Among 16 crystals of three elements, one with a Young's modulus of 192 GPa, within 10 GPa, was sought. Candidates were calculated one after another with PBEsol in VASP. Values of mean nearest-neighbour distance for all candidates were available from earlier calculations and are tabulated below.

| candidate | structure | mean nearest-neighbour distance (Å) |
|---|---|---|
| Ga2InP3 | P3m1 | 2.38 |
| CaPd2P2 | Fmmm | 2.47 |
| Cd3TeSe2 | P-3m1 | 2.85 |
| In2BiSb | P-4m2 | 2.85 |
| CsYS2 | R-3m | 2.92 |
| NaInO | P4/mmm | 2.27 |
| K7NaS4 | P-43m | 3.11 |
| SrTaO3 | cubic perovskite | 2.18 |
| RbLuSe2 | R-3m | 2.95 |
| VFeP | half-Heusler | 2.29 |
| GaBO3 | R-3c | 1.51 |
| Ta3NbN2 | P3m1 | 2.16 |
| HfGeO3 | R3m | 1.99 |
| Al2CoNi | P4/mmm | 2.46 |
| TaMoN | P4/nmm | 2.17 |
| PtRhSi | half-Heusler | 2.43 |

Earlier results for crystals of three elements showed that those with a larger mean nearest-neighbour distance mostly had a lower Young's modulus. This trend guided the choice of candidates.

First, Cd3TeSe2 was calculated. Its Young's modulus came out as 71 GPa.

Too low. A smaller mean nearest-neighbour distance was sought, and PtRhSi, at 2.43 Å, gave 229 GPa.

The last two results, joined by a straight line, pointed to a mean nearest-neighbour distance of about 2.53 Å. Among the remaining crystals, CaPd2P2 was closest at 2.47 Å, giving 140 GPa.

The result lay below the target. The next candidate, Al2CoNi, had a smaller mean nearest-neighbour distance (2.46 Å) and gave 186 GPa.

It matched 192 GPa within the tolerance, which identified it as the crystal looked for. The search took four runs.